Selecting from crystals of three elements by density of states near the Fermi level

Among 9 crystals of three elements, one with a density of states near the Fermi level of 0.451 states/eV per atom within 0.007 states/eV per atom is sought. PBE calculations in CP2K, one candidate at a time. Structures were relaxed beforehand with r2SCAN+rVV10.

Each candidate with its mean atomic mass, known beforehand:

| candidate | mean atomic mass (u) |
|---|---|
| PtWS4 (P2/m) | 84.53 |
| ZrTaTe4 (P2/m) | 130.43 |
| PtWTe4 (P2/m) | 148.22 |
| PtWSe4 (P2/m) | 115.80 |
| TaMoTe4 (P2/m) | 131.22 |
| TaPtTe4 (P2/m) | 147.74 |
| TaSnTe4 (P2/m) | 135.01 |
| NbWSe4 (P-6m2) | 98.77 |
| ZnGeSe2 (P4mm) | 73.99 |

Earlier results for crystals of three elements show that a higher mean atomic mass mostly goes with a higher density of states near the Fermi level. This guides the choice of candidates.

Starting with ZrTaTe4: density of states near the Fermi level 0.529 states/eV per atom.

The value is above the target, so the next candidate has a lower mean atomic mass. This is PtWSe4 (115.80 u), which gives 0.510 states/eV per atom.

Above the target, so a lower mean atomic mass is tried next. NbWSe4, at 98.77 u, gives 0.449 states/eV per atom.

Match found after three runs: this crystal meets 0.451 states/eV per atom within tolerance.